## Setting the refractive index of BaTiO3 (R3m) by adjusting the biaxial strain in the (0001) plane

The refractive index of BaTiO3 (R3m) should come to 2.396, within 0.005. Runs with PBE in VASP search for the biaxial strain in the (0001) plane that gives it. Runs are possible only at -2, -1, 0, +1 and +2 %.

At 0 %, the first run gives 2.348. This is below the target. With a single run the direction is unclear, so +1 % is tried next: 2.326. A straight line through the two latest runs hits the target at about −2.2 %. At −2 %, the nearest available setting, the result is 2.394. With this result inside the tolerance, the search is complete.

For reference, here are all runs described above, in the order they were made:

\begin{tabular}{lr}
\hline
strain (\%) & long-wavelength refractive index \\
\hline
0 & 2.348 \\
1 & 2.326 \\
-2 & 2.394 \\
\hline
\end{tabular}